Goal: a mean nearest-neighbour distance of 2.412 Å ± 0.002 Å for TiNiSi (Pnma), by varying the biaxial strain in the (001) plane. Calculations: PBE, VASP. The calculations can be run at -2, -1, 0, +1 and +2 % and at no other setting.

Start at 0 %, which gives 2.401 Å. So far the value is too low, and stretching a crystal usually moves its atoms apart. This points to +1 %, giving 2.412 Å. This matches 2.412 Å within the tolerance. The search ends after two runs.